Selection of a crystal from crystals of three elements by its minimum optical phonon frequency

For 11 crystals of three elements, the aim is to find one with a minimum optical phonon frequency of 39 cm⁻¹ (tolerance 3 cm⁻¹). The minimum optical phonon frequency was obtained one candidate at a time, using MACE-MPA-0 in MACE.

Values of bulk modulus known from earlier calculations are listed below for each candidate:

| candidate | bulk modulus (GPa) |
|---|---|
| GaInSb2 (C222) | 47.4 |
| VNiPt (Imm2) | 246.6 |
| AgAuBi2 (Immm) | 52.7 |
| NbWSi4 (P4/mmm) | 246.2 |
| Ta3CrC2 (P6_3/mmc) | 233.2 |
| TiNi2Ge (Pmmn) | 162.8 |
| Zn4TeS3 (Cm) | 58.8 |
| SrPt3O6 (Cmmm) | 165.9 |
| Ta3AlC4 (Cmmm) | 319.5 |
| La4Hf3O12 (R-3) | 146.3 |
| MnNi5Pt2 (Cmmm) | 199.3 |

Among crystals of three elements, bulk modulus and minimum optical phonon frequency mostly rise together according to earlier results. This trend was used to pick the next candidate.

Starting with TiNi2Ge, a value of 102 cm⁻¹ is found. To bring the result down, GaInSb2 was tried, having a lower bulk modulus of 47.4 GPa. It gives 30 cm⁻¹. A linear estimate from the last two results places the target near a bulk modulus of 61.8 GPa. The closest remaining candidate is Zn4TeS3, at 58.8 GPa, which gives 56 cm⁻¹. The value is too high. A candidate with a lower bulk modulus, AgAuBi2 at 52.7 GPa, was calculated next and yields 39 cm⁻¹. This crystal is thus the one that was sought, found after four runs.